# Finding the strain along [1-100] under uniaxial stress that gives Bi2Te3 (R-3m) the density I want

The question is at which strain along [1-100] under uniaxial stress the density of Bi2Te3 (R-3m) reaches 7.417 g/cm³, within 0.004 g/cm³, and rVV10 calculations in the unnamed code are used to find it. The calculations can only be done at -3.6, -2.4, -1.2 and 0 %, not at values in between.

At 0 %, the first result is 7.360 g/cm³. At this point the result is too low. We know that stretching a crystal usually lowers its density, so the search moves to -2.4 %, and that run gives 7.418 g/cm³. That falls within the tolerance, so no further runs are needed.